Among 10 crystals that contain indium, we look for one with a minimum direct gap of 2.897 eV, within 0.080 eV, calculating each candidate separately with PBE0+D3(BJ) in the unnamed code. Structural relaxation was done beforehand, with PBE. The table below lists the mean atomic mass of each candidate, which is already known.

```
candidate         mean atomic mass (u)
Zn2Al3InO8 (Cm)                   32.5
Y2ScInN4 (I-4m2)                  49.2
InCuSe2 (I-42d)                   84.1
Ga3InSb4 (R3m)                   101.4
In3AsP2 (P3m1)                    80.2
Sc2Ga3InN6 (Cm)                   41.5
KInSe2 (I-42d)                    78.0
LiInSe2 (I-42d)                   69.9
Ga3InAs4 (R3m)                    78.0
In2O3 (C2/m)                      55.5
```

Earlier results for crystals that contain indium show that those with a higher mean atomic mass mostly have a smaller minimum direct gap. This guides the choice of candidates. For LiInSe2, the first candidate, the calculated minimum direct gap is 3.101 eV. The result lies above the target. The next candidate therefore has a higher mean atomic mass: KInSe2, at 78.0 u, which gives 2.881 eV. This is the crystal that was sought, and no further candidates need to be checked.